## Finding the biaxial strain in the (001) plane that gives Fe4Co3Rh (P4/mmm) a desired volume per atom

The aim here is to find the biaxial strain in the (001) plane at which Fe4Co3Rh (P4/mmm) has a volume per atom of 12.016 Å³ to within 0.010 Å³. We address this with MACE-MPA-0 in MACE. Runs are available at -3.6, -2.4, -1.2 and 0 % and at no other settings.

The first run, at 0 %, gives 12.219 Å³. The value so far is too high. Since stretching a crystal usually gives it more volume, the next run moved to -2.4 %, which gave 12.014 Å³. This meets the target of 12.016 Å³ within the tolerance, which concludes the search.